The question addressed was at which biaxial strain in the (110) plane the band gap of SiO2 (I-42d) attains 6.29 eV, within 0.02 eV. It was answered by r2SCAN calculations performed with the unnamed plane-wave code. For this search, computations are limited to the settings 0, +1.5, +3 and +4.5 %.

A first calculation was made at 0 %, yielding 6.56 eV. A value above the target was obtained in the first run, which used a setting at one end of the range. The search is therefore continued on the one remaining side, with +1.5 %. The result is 6.42 eV. According to a straight line through the last two runs, the target lies at about +2.9 %. The closest setting available, +3 %, gave 6.28 eV. This lies within the tolerance, and the search is ended.